The aim is to find, among 11 crystals that contain palladium, one with a linear thermal expansion coefficient at 300 K of 19.50 ×10⁻⁶/K, within 0.50 ×10⁻⁶/K. Candidates are calculated one at a time with PET-OMAD-S in UPET 0.3.1. From earlier calculations, the bulk modulus is known for every candidate:

| candidate | bulk modulus (GPa) |
|---|---|
| PdO (P4_2/mmc) | 167 |
| PdPt (P4/mmm) | 238 |
| TlPd3 (I4/mmm) | 155 |
| CoPdO2 (R-3m) | 224 |
| NbPd2 (Immm) | 203 |
| ScGaPd2 (Heusler) | 134 |
| Pd3PtAs8 (R-3) | 124 |
| AuPdSn (I4/mmm) | 119 |
| SrPd5 (P6/mmm) | 126 |
| K2PdC2 (P-3m1) | 36 |
| Li2PdSb (F-43m) | 71 |

For crystals that contain palladium, earlier results indicate that the linear thermal expansion coefficient at 300 K is mostly smaller where the bulk modulus is higher, which informs the choice of candidate. The first candidate is NbPd2, with a linear thermal expansion coefficient at 300 K of 10.59 ×10⁻⁶/K. Pd3PtAs8 follows, as its bulk modulus of 124 GPa is lower and the last result was too low. The result is 9.19 ×10⁻⁶/K. The result for Pd3PtAs8 moved away from the target, against the rule of thumb, so bulk modulus is not all that counts. The search goes on. Since the result is too low, Li2PdSb is chosen for its lower bulk modulus (71 GPa). It gives 19.48 ×10⁻⁶/K. With the target of 19.50 ×10⁻⁶/K met within the tolerance, this crystal is the one that was looked for.